At which share of S replaced by Se does the transverse speed of sound of K2S (antifluorite) reach 2.20 km/s, within 0.02 km/s? We answer this with PBEsol calculations in Quantum ESPRESSO 7.5. The accessible settings are restricted to 0, 25, 50, 75 and 100 %.

The first run, at 75 %, gives 2.00 km/s. Too low, but the trend is not yet known. A second run at 25 % yields 2.20 km/s. This satisfies the tolerance, and the search is complete after two runs.